The question is which of 10 crystals with the zinc-blende structure has a minimum direct gap of 3.3 eV, within 0.1 eV. I answer it by calculating the candidates one after another with HSEsol in VASP. I did not relax the structures in this step. They come from an earlier relaxation with PBEsol.

The candidates are listed below with their known values of mean atomic mass.

\begin{tabular}{lr}
\hline
candidate & mean atomic mass (u) \\
\hline
CdSe & 95.69 \\
BeSe & 43.99 \\
PbSe & 143.09 \\
AlSb & 74.37 \\
CdTe & 120.00 \\
SnC & 65.36 \\
BAs & 42.87 \\
BeTe & 68.31 \\
ZnS & 48.72 \\
AlAs & 50.95 \\
\hline
\end{tabular}

Earlier results for crystals with the zinc-blende structure indicate that the minimum direct gap tends to be smaller when the mean atomic mass is higher, so I chose candidates with this in mind. The first candidate is BAs, with a minimum direct gap of 4.1 eV. Since the result is too high, I moved to SnC, whose mean atomic mass is higher at 65.36 u. The result is 1.6 eV. Drawing a straight line through the two latest results suggests a mean atomic mass of roughly 50.07 u. The closest remaining crystal is AlAs, at 50.95 u, which yields 2.8 eV. A straight line through the last two results puts the target at a mean atomic mass of about 44.95 u. Of the remaining candidates, BeSe comes nearest (43.99 u), and it gives 5.4 eV. From a linear estimate over the last two runs, the mean atomic mass should be about 49.61 u. The closest remaining candidate is ZnS at 48.72 u, which gives 3.3 eV. With this result, I have found the crystal I was looking for, after five runs.